Among 11 crystals of three elements, a crystal with a band gap of 2.7 eV, within 0.2 eV, is sought. Candidates are calculated one after another with mBJ, using VASP 6.6.1. Prior to these calculations, the structures had been relaxed with r2SCAN.

The following table lists the candidates with their previously known mean atomic mass.

| candidate | structure | mean atomic mass (u) |
|---|---|---|
| Zn3Se2S | Imm2 | 64 |
| Cs4TeSe5 | Cm | 105 |
| AlInO3 | R3c | 38 |
| NaAuTe4 | P2/c | 122 |
| La2H2C | I-4m2 | 58 |
| SiCO4 | I4_1md | 17 |
| Mg3TeSe2 | P3m1 | 60 |
| GeC2O6 | C222 | 21 |
| Mg4Cd3O7 | Imm2 | 39 |
| AlGaO3 | R3m | 29 |
| In2SbP | P-4m2 | 96 |

In earlier results for crystals of three elements, the mean atomic masses and band gaps mostly move in opposite directions: a higher mean atomic mass goes with a smaller band gap. The search draws on this.

Beginning with In2SbP, the calculation yields a band gap of 0.4 eV. Since the value falls short of the target, the next candidate should have a lower mean atomic mass. The calculation for Mg3TeSe2, whose mean atomic mass is 60 u, gives 2.8 eV. With this result inside the tolerance, the search identifies this crystal as the one sought.